# GaAlN2 (P4/mmm): finding the strain along [001] under uniaxial stress that gives a chosen c-axis lattice thermal conductivity at 300 K

At what strain along [001] under uniaxial stress does the c-axis lattice thermal conductivity at 300 K of GaAlN2 (P4/mmm) reach 24.21 W/(m K), within 0.05 W/(m K)? Calculations with PBEsol in VASP answer this question. Calculations can be run only at the settings -3, -2, -1 and 0 %.

At 0 %, the calculation yields 22.14 W/(m K). With the first run at the edge of the range and its value too low, one side of the range is closed. The next run is at -1 %. Its value is 22.79 W/(m K). By a linear estimate, the target lies at about -3.2 %. The closest setting we can use is -3 %, which gives 24.20 W/(m K). This meets the target of 24.21 W/(m K) within the tolerance. The search stops after three runs.